A search among films that contain arsenic for a given ionisation energy

The task is to find, among 10 films that contain arsenic, a crystal with an ionisation energy of 5.256 eV, within 0.040 eV. Candidates are calculated one at a time with PBE in VASP 6.6.1.

The band gap of each candidate is known from earlier calculations and is listed below.

| candidate | crystal structure | film | band gap (eV) |
|---|---|---|---|
| Al2Ga2AsP3(010) | Cm | 9.8 Å | 1.56 |
| In3Sb2As(100) | I-4m2 | 6.9 Å | 0.31 |
| YZnAsO(100) | P4/nmm | 7.9 Å | 0.95 |
| Ga5Sb2As2P(100) | Imm2 | 4.2 Å | 1.29 |
| Al2Ga2BiSb2As(11-20) | – | 9 Å, As at the surface | 0.68 |
| Ga3AlAs4(010) | Cm | 8.2 Å | 1.10 |
| AlGa2Sb2As(100) | Imm2 | 4.3 Å | 0.81 |
| Al2GaAs3(100) | I-4m2 | 8.1 Å | 1.13 |
| In5Sb2As3(110) | – | 11 Å, Sb at the surface | 0.35 |
| Al3GaAs3P(11-20) | R3m | 6.0 Å | 0.38 |

Among films that contain arsenic, those with a larger band gap have mostly had a higher ionisation energy in earlier results, and the search uses this as a guide.

First, In5Sb2As3(110) is calculated. Its ionisation energy is 4.471 eV. This is below the target, so the next candidate has a larger band gap: YZnAsO(100), with a band gap of 0.95 eV. It gives 3.646 eV. Contrary to expectation, YZnAsO(100) gave a result further from the target, so the band gap is not the sole determinant. The search proceeds. With the result too low, the search turns to a larger band gap. Al2Ga2AsP3(010), with 1.56 eV, gives 5.508 eV. With the result too high, the search turns to a smaller band gap. Al2GaAs3(100), with 1.13 eV, gives 5.228 eV. This matches the target within the tolerance, so this crystal is the one sought.